Screening crystals that contain copper for a chosen density

The aim was to find, among 12 crystals that contain copper, one whose density is 10.3 g/cm³ to within 0.3 g/cm³. I used SCAN in VASP 6.6.1 and calculated one candidate at a time.

The known mean atomic mass of the candidates is as follows.

| candidate | mean atomic mass (u) |
|---|---|
| KCu4S3 (P4/mmm) | 48.7 |
| AlCu3 (Cu3Au type) | 54.4 |
| CaCuO2 (P4/mmm) | 33.9 |
| GaCuO2 (R-3m) | 41.3 |
| TlCuSe2 (I-42d) | 106.5 |
| Ti2Al2Cu2PdPt (P-4m2) | 72.3 |
| TiCu (P4/nmm) | 55.7 |
| AlCuPt (Fmmm) | 95.2 |
| CuAu (P4/mmm) | 130.3 |
| HfCu (WC type) | 121.0 |
| TiAlCoCu (P4mm) | 49.3 |
| Zr2CuSb3 (P-4m2) | 101.9 |

For crystals that contain copper, earlier results indicate that a higher mean atomic mass mostly goes with a higher density, and I chose the candidates with this in mind. For the first candidate, TiCu, the density is 6.7 g/cm³. That is too low, so I turned next to a crystal with a higher mean atomic mass: AlCuPt, whose mean atomic mass is 95.2 u. It gives 10.3 g/cm³. This crystal is the one I was looking for.